The goal was to identify which of 12 crystals of space group P-3m1 has a Young's modulus of 192.8 GPa to within 3.0 GPa. For this purpose, the Young's modulus was calculated with MEAM in LAMMPS 22 Jul 2025, one candidate after another. The following table gives, for each candidate, the volume per atom known from earlier calculations.

```json
[
  {"candidate": "Fe3Co2Ni", "volume per atom (Å³)": 11.639},
  {"candidate": "NiPd5", "volume per atom (Å³)": 14.220},
  {"candidate": "LiMg2", "volume per atom (Å³)": 22.342},
  {"candidate": "Co5Cu", "volume per atom (Å³)": 11.227},
  {"candidate": "CoCu", "volume per atom (Å³)": 11.479},
  {"candidate": "Co2Cu", "volume per atom (Å³)": 11.391},
  {"candidate": "Co6Pd", "volume per atom (Å³)": 11.704},
  {"candidate": "Ni2Pd", "volume per atom (Å³)": 12.480},
  {"candidate": "NiPd", "volume per atom (Å³)": 13.119},
  {"candidate": "MnFe2Ni9", "volume per atom (Å³)": 11.261},
  {"candidate": "CoCu2", "volume per atom (Å³)": 11.651},
  {"candidate": "TiAl2Ni3", "volume per atom (Å³)": 12.209}
]
```

Since earlier results for crystals of space group P-3m1 show that a lower Young's modulus is mostly found where the volume per atom is larger, the search was directed accordingly.

1. The first candidate, LiMg2, gives a Young's modulus of 28.7 GPa.
2. This is below the target, so we turned to a crystal with a smaller volume per atom, namely Ni2Pd (12.480 Å³), which gives 191.7 GPa.

This candidate is accordingly the crystal in question, which brought the search to an end.